Finding the biaxial strain in the (010) plane that gives LaSO (Cmce) a target density

This search asks at which biaxial strain in the (010) plane the density of LaSO (Cmce) reaches 5.653 g/cm³, within 0.010 g/cm³. PBEsol calculations in VASP 6.6.1 answer it. The data set contains runs at -3.6, -2.4, -1.2 and 0 % only.

We start at 0 % and obtain 5.491 g/cm³. The current value is too low, and stretching a crystal usually lowers its density. The search therefore continues with -2.4 %, where it finds 5.657 g/cm³. This value falls within the tolerance of the target, so the search ends here after two runs.